### Search among films that contain molybdenum for a target density of states near the Fermi level

Among 14 films that contain molybdenum, a crystal with a density of states near the Fermi level of 0.50 states/eV per atom, within 0.03 states/eV per atom, is sought. Calculations with PBE in Quantum ESPRESSO are carried out for one candidate after another.

The following table lists the candidates together with their mean nearest-neighbour distance, taken from earlier calculations.

| candidate | crystal structure | film | mean nearest-neighbour distance (Å) |
|---|---|---|---|
| ZrHf2MoC4(010) | C2/m | 4.9 Å | 2.1638 |
| WMo2N3(11-20) | – | 9 Å, W at the surface | 2.1215 |
| W3Mo2(100) | – | 13 Å, W at the surface | 2.6466 |
| Ta3Mo2N5(11-20) | – | 7 Å, Mo at the surface | 2.1381 |
| CoMoSi(110) | half-Heusler | 5.9 Å | 2.3270 |
| Ta2CoMo(110) | Heusler | 6.7 Å | 2.6515 |
| Mo3B2(100) | P4/mbm | 9.0 Å | 2.1223 |
| TiMoSi2(100) | Pmn2_1 | 5.9 Å | 2.4565 |
| NbMo2(0001) | CdI2 type | 11.2 Å | 2.6476 |
| NiMoSi(110) | half-Heusler | 9.9 Å | 2.3782 |
| FeMo2(001) | Fmmm | 12.9 Å | 2.5905 |
| MoP4(001) | C2/c | 11.0 Å | 2.2395 |
| WMoSi4(010) | Pmmn | 3.9 Å | 2.5108 |
| MoSi3C4(11-20) | P3m1 | 4.7 Å | 1.8392 |

Earlier results for films that contain molybdenum show that those with a larger mean nearest-neighbour distance mostly have a higher density of states near the Fermi level. This was used to guide the choice of candidates.

Ta2CoMo(110) is calculated first. A density of states near the Fermi level of 1.00 states/eV per atom is obtained.

A crystal with a smaller mean nearest-neighbour distance is required, as the last value is too high. ZrHf2MoC4(010), whose mean nearest-neighbour distance is 2.1638 Å, yields 0.47 states/eV per atom.

The target of 0.50 states/eV per atom is matched within the tolerance by this crystal, and the search was closed after two runs.